Si3Ge2SnC2 (Amm2): finding the right pressure for a target volume per atom

Here's the question. At what pressure does the volume per atom of Si3Ge2SnC2 (Amm2) reach 16.1 Å³, within 0.1 Å³? We answer it with PET-OMAD-S calculations in UPET. Runs are possible at 0, 1.5, 3 and 6 GPa. That's the full list.

First run: 0 GPa. Result: 16.4 Å³. So far the value is too high. We know that pressure lowers the volume per atom. So the next setting is 1.5 GPa. It gives 16.1 Å³. This one is within the tolerance. So we are finished. It took two runs.